Progress on a search of crystals of four elements by effective hole mass

Using PBEsol in VASP, we calculate the effective hole mass of 12 crystals of four elements one at a time until we find one at 0.739 mₑ, within 0.060 mₑ. Below are the values of minimum direct gap for all candidates, as obtained in earlier calculations.

| candidate | structure | minimum direct gap (eV) |
|---|---|---|
| Ba3HfAl2O8 | Cm | 3.1 |
| NaTlSb2Te4 | C2/m | 0.7 |
| Mg2SiSnN4 | I-4 | 2.4 |
| Al3Ga3P2N4 | Cm | 2.4 |
| LaScB2Se6 | R-3 | 1.7 |
| Rb2KNb3O9 | P3m1 | 2.5 |
| MgZnTeSe | Pmm2 | 1.2 |
| Zn2BeSeS2 | I-4m2 | 2.3 |
| SrTiAl2O6 | I-42m | 1.7 |
| LaTlAsCl | R3m | 2.1 |
| NaCNO | R3m | 4.6 |
| Hg2Pb6Se5S3 | Pm | 0.8 |

We let earlier results guide the search. For crystals of four elements, those with a larger minimum direct gap have mostly shown a larger effective hole mass.

For the first candidate, LaScB2Se6, the result is 0.494 mₑ. Since the value is too low, we picked LaTlAsCl, which has a larger minimum direct gap of 2.1 eV. The result is 0.794 mₑ. That matches the target of 0.739 mₑ within the tolerance, and the search ends after two runs.